**Which thickness of a film with (010) faces gives Cd4Se3S (Cm) the right band gap**

The question here is at which thickness of a film with (010) faces the band gap of Cd4Se3S (Cm) reaches 2.2 eV, within 0.1 eV. We'll answer it with PBE calculations in Quantum ESPRESSO. The runs are limited to 4.3, 6.5, 8.7 and 10.8 Å, with nothing in between.

The first run, at 10.8 Å, gives 1.4 eV. Too low on the first try, and that was at the end of the range, so there is nothing further in that direction. We go to 8.7 Å, which comes out at 1.6 eV. The last step helped but fell short. Going on to 6.5 Å, we get 1.7 eV. Right direction, not enough. Next we try 4.3 Å, further along, and get 2.2 eV. That lands inside the tolerance around the target of 2.2 eV, so we stop.

Putting all of those runs in one place, in order, gives the following table.

| thickness (Å) | band gap (eV) |
|---|---|
| 10.8 | 1.4 |
| 8.7 | 1.6 |
| 6.5 | 1.7 |
| 4.3 | 2.2 |